# Biaxial strain in the (111) plane required for a target minimum direct gap in Cs2AgBiCl6 (Fm-3m)

This search determines the biaxial strain in the (111) plane that gives Cs2AgBiCl6 (Fm-3m) a minimum direct gap of 4.20 eV within 0.01 eV. Each run is a GLLB-SC calculation in GPAW. The calculations use geometries relaxed earlier with r2SCAN. The available settings are limited to -3.6, -2.4, -1.2 and 0 %.

The search begins at 0 %, which gives 4.24 eV. The first run used the setting at one end of the range. Its value was too high. Only settings on one side are left, so −2.4 % is next. It gives 4.18 eV. Fitting a straight line to the last two results puts the target near −1.6 %. The run is made at −1.2 %, the nearest available setting, giving 4.20 eV. This is within the tolerance, and the search ends here.

All runs are summarised below in order of execution.

\begin{tabular}{lr}
\hline
strain (\%) & minimum direct gap (eV) \\
\hline
0 & 4.24 \\
-2.4 & 4.18 \\
-1.2 & 4.20 \\
\hline
\end{tabular}